The question here is which biaxial strain in the (001) plane gives Nb3Si (I-4) a density of states near the Fermi level of 0.820 states/eV per atom, within 0.002 states/eV per atom, and we settled it with PBE calculations in Quantum ESPRESSO. Calculations are available only at -2.25, -1.5, -0.75 and 0 %, so the answer is limited to these settings.

A first calculation at -0.75 % yields 0.816 states/eV per atom. The value is below the target, but a single run gives no direction, so we tried -1.5 % next and obtained 0.737 states/eV per atom. The value moved away from the target, and the next run was therefore at 0 %, on the opposite side. It gives 0.825 states/eV per atom. The neighbouring settings -0.75 % and 0 % bracket the target of 0.820 states/eV per atom, but both results fall outside the tolerance, and the search stops without a match. The nearest result is 0.816 states/eV per atom at -0.75 %. Joining the two results by a straight line gives about -0.42 % for the target.